The pressure is varied until the lattice parameter a of PbTiO3 (cubic perovskite) comes to 3.89 Å, within 0.01 Å. The runs use r2SCAN in GPAW 26.7.0. A run can be set up at 0, 4, 8 and 12 GPa, but not at any other setting.

A first run at 0 GPa gives 3.94 Å. The current result is too high, and pressure usually shortens the lattice parameters. The search therefore continues with 4 GPa, which gives 3.91 Å. By a linear estimate from the last two runs, the target lies at about 6.7 GPa. The next run uses the nearest setting, 8 GPa, and gives 3.89 Å. This result is close enough to the target, so no further run is needed.